Which pressure brings the lattice parameter a of Al2CoRu (P4/mmm) to 2.8824 Å within 0.0020 Å? PBEsol runs in Quantum ESPRESSO decide it. The settings are limited to 0, 3, 6 and 9 GPa.

Beginning at 0 GPa: 2.9097 Å. Pressure usually shortens the lattice parameters. With the value too high, this points to 6 GPa, which gives 2.8820 Å. This is within tolerance, and the search ends after two runs. By interpolation between runs, 2.8824 Å itself lies at about 5.91 GPa.